Out of 14 crystals that contain tin, we want the one with a band gap of 2.106 eV, within 0.090 eV. Candidates are calculated in turn with EV93, using VASP. Before these calculations, the structures had been relaxed with r2SCAN.

Listed below is the known mean atomic mass for each of the candidates.

| candidate | mean atomic mass (u) |
|---|---|
| ZnCuAgSnTe4 (Ama2) | 108.2 |
| ZnCuAgSnTe4 (I-4) | 108.2 |
| SiGeSn2O8 (I-4m2) | 38.8 |
| ZnSnO3 (R3c) | 46.4 |
| Sn7C (P-43m) | 105.4 |
| HfSn3O8 (Cmmm) | 55.2 |
| MgCdSnS3 (P3m1) | 58.6 |
| Cu2ZnSnS4 (I-42m) | 54.9 |
| ZnCuAgSnTe4 (Aem2) | 108.2 |
| Ge2Sn (C2/m) | 88.0 |
| CdCu2SnTe4 (I-42m) | 108.6 |
| Cu2ZnSnS4 (I-4) | 54.9 |
| CdCu2SnTe4 (Aem2) | 108.6 |
| SnC7 (P-43m) | 25.3 |

The choice follows a trend seen for crystals that contain tin. Earlier results show that a higher mean atomic mass mostly comes with a smaller band gap.

Starting with ZnCuAgSnTe4 (I-4), we get 0.000 eV. The result falls short, so we pick SiGeSn2O8, whose mean atomic mass is lower at 38.8 u. We get 2.139 eV. This is the crystal we were after, found after two runs.